This search targets a density of 5.11 g/cm³ (within 0.04 g/cm³) for LiAgSe3C (Cc), varying the pressure. All runs use PBEsol in GPAW 26.7.0. Runs can be performed at 0, 1.5, 3 and 6 GPa, but not at any intermediate setting.

Our first run is at 0 GPa and gives 4.89 g/cm³. Given that pressure raises the density, we step from a result that is too low to 1.5 GPa. There we find 5.10 g/cm³. That result meets the target of 5.11 g/cm³ within the tolerance, and we stop after two runs.